Sought is the one among 9 crystals that contain magnesium whose transverse speed of sound equals 2.518 km/s within 0.020 km/s. Each candidate is calculated in turn with MACE-MPA-0 using MACE. Earlier calculations give the following values of volume per atom for the candidates.

```
candidate   structure  volume per atom (Å³)
Mg14InSb        P-6m2                  22.9
Mg3Zn4CdS8         Pm                  22.0
MgZnBi4O12         Pm                  14.1
MgSnSeC          Aem2                  20.7
MgCdGe2As4     P222_1                  26.0
MgZnSnO4         Pmma                  12.0
Mg2Hg2SeS3        R3m                  26.1
Mg7Hf           Fm-3m                  22.7
Mg2TeSe           R3m                  30.6
```

In earlier results for crystals that contain magnesium, those with a larger volume per atom were mostly the ones with a lower transverse speed of sound. This is used to pick the next candidate.

Starting with Mg3Zn4CdS8, the calculation gives 2.636 km/s. Too high. Moving to a larger volume per atom, the next choice is Mg14InSb (22.9 Å³), which yields 2.426 km/s. With the value below the target, Mg7Hf is tried next for its smaller volume per atom of 22.7 Å³. The result is 2.521 km/s. Since the result falls within the tolerance of the target, this crystal is the answer and the search ends.